Which of the crystals of three elements has the wanted band gap

The aim is to find, among 10 crystals of three elements, one with a band gap of 0.7 eV, within a tolerance of 0.1 eV. The calculations use LDA in Elk and are done one candidate at a time. The crystal structures were relaxed beforehand with a different method, PBEsol. The following table lists the known mean atomic mass of each candidate.

```
candidate         structure  mean atomic mass (u)
NaSbTe2                R-3m                   100
TiPtGe         half-Heusler                   105
TiTaMo                 Imma                   108
ZrTiO4                 R-3m                    34
YIn4N5                 R-3m                    62
Al2PN                  R-3m                    25
ScInN2                 R-3m                    47
AgPd2Ru             Heusler                   105
BaSnO3     cubic perovskite                    61
TiSiO4                F-43m                    23
```

Among crystals of three elements, a higher mean atomic mass has mostly gone with a smaller band gap in earlier results. We use this to pick the next candidate.

For the first candidate, TiSiO4, the band gap comes out as 4.1 eV. Since the result exceeds the target, the next choice is TiTaMo, whose mean atomic mass of 108 u is higher. It yields 0.0 eV. The last two results, joined by a straight line, suggest a mean atomic mass of about 93 u. Among those left, NaSbTe2 (100 u) is closest. The result is 0.6 eV. So this is the crystal that was looked for, and no further candidates need to be checked.